## Finding the pressure at which Zn2TeS (P3m1) reaches a given lattice parameter c

In this exercise, the pressure is varied until the lattice parameter c of Zn2TeS (P3m1) equals 6.655 Å within 0.004 Å. The values are calculated with Stillinger-Weber using LAMMPS. The admissible settings for a run are 0, 0.5, 1 and 2 GPa. No other values can be treated.

The first run, at 0 GPa, gives 6.692 Å.

As the value found so far is too high and pressure usually shortens the lattice parameters, the search continues with 0.5 GPa. The result at this setting is 6.674 Å.

A linear estimate from the last two results places the target near 1.03 GPa. We therefore run at 1 GPa, the nearest setting available, and obtain 6.655 Å.

The result therefore meets the target within the tolerance. In total, three runs were needed.

We now collect the runs described above in a single table, keeping the order in which they were made.

| pressure (GPa) | c (Å) |
|---|---|
| 0 | 6.692 |
| 0.5 | 6.674 |
| 1 | 6.655 |